Which of 10 crystals of three elements has a band gap of 4.353 eV, within 0.200 eV? We calculate the band gap with MS2 in GPAW, one candidate at a time. Before these calculations, the crystal structures had been relaxed with a different method, PBEsol.

Here is the mean atomic mass of each candidate, known before the search begins.

```
candidate  structure  mean atomic mass (u)
GeSn3O8          R3m                  46.4
Al8As7P         Pmm2                  48.2
ZrSiO4        P4/nbm                  30.6
Sc4CdPb        P-6m2                  83.2
Ti2GeO6         C222                  29.4
GaPt2W       Heusler                 160.9
YTaO4          I-4m2                  55.6
Ti3InC         Pm-3m                  54.1
GaInSb2       Pmn2_1                 107.0
Al4RuOs         C2/m                  66.5
```

When we look at earlier results for crystals of three elements, a higher mean atomic mass tends to go with a smaller band gap. That gives us a sensible way to choose.

The first candidate is ZrSiO4, and its band gap comes out as 3.845 eV. We are below the target, so we go to Ti2GeO6, whose mean atomic mass of 29.4 u is lower. This gives 4.226 eV. We are now close enough to the target of 4.353 eV, and this crystal is the one we wanted.